Objective: find the pressure at which the lattice parameter b of ScTaV2Re2 (Imm2) reaches 5.1259 Å, within 0.0030 Å. Method: PBEsol calculations in VASP. Only the settings 0, 4, 8 and 12 GPa can be run.

The first run, at 12 GPa, gives 5.0864 Å.
Value so far: too low. Known behaviour: pressure usually shortens the lattice parameters. Next setting: 8 GPa, result 5.1062 Å.
By a linear estimate, the target lies at about 4.0 GPa. Running at the nearest available setting, 4 GPa, gives 5.1270 Å.
This is within tolerance of the target, and the search ends.